Which of these 15 crystals of space group Pm has a formation energy of −2.6303 eV/atom, within 0.0300 eV/atom? We calculate the formation energy one candidate at a time with PBE in VASP 6.6.1.

The mean atomic mass of each candidate is already known and listed here.

```
candidate,mean atomic mass (u)
Ni2Pd2Si3Sn,66.65
TaNb2VO10,41.26
Zn2PbBi,136.73
Pr2V3Cu9P7,58.26
NaScBi2Sb2,121.57
CoAg2Sn,98.35
ZnCdSeS,72.21
ScIn3N4,55.68
Ga5InN6,45.62
ScAlIn2N4,44.70
PtIrSiGe,122.00
CoIr,125.58
Ni3PtGe4,82.71
Al8As7P,48.21
Ti2TaNiSi4,55.96
```

We can use what is known for crystals of space group Pm. In earlier results, those with a higher mean atomic mass mostly had a higher formation energy, so that is how we pick.

The first calculation, for Ni2Pd2Si3Sn, gives a formation energy of −0.4194 eV/atom. Since that is too high, we choose TaNb2VO10, with a lower mean atomic mass of 41.26 u, and obtain −2.6250 eV/atom. That matches the target −2.6303 eV/atom within the tolerance, so this is the crystal we wanted.